Question: at which biaxial strain in the (0001) plane does the density of Si3Sn2C (P3m1) reach 4.166 g/cm³, within 0.020 g/cm³? Answered by calculations with r2SCAN in VASP. Only the settings 0, +1.5, +3 and +4.5 % are available for calculation.

At 0 %, the first run gives 4.412 g/cm³. Result so far: too high. Known relation: stretching a crystal usually lowers its density. Next setting accordingly: +3 %. Value: 4.203 g/cm³. Continuing in the same direction, to +4.5 %: 4.103 g/cm³. The target 4.166 g/cm³ falls between the results for +3 % and +4.5 %, which are adjacent settings. Both miss the tolerance. Closest: +3 %, at 4.203 g/cm³. A straight line between the two results crosses the target near +3.6 %.

Summary of runs in the sequence carried out:

\begin{tabular}{lr}
\hline
strain (\%) & density (g/cm³) \\
\hline
0 & 4.412 \\
3 & 4.203 \\
4.5 & 4.103 \\
\hline
\end{tabular}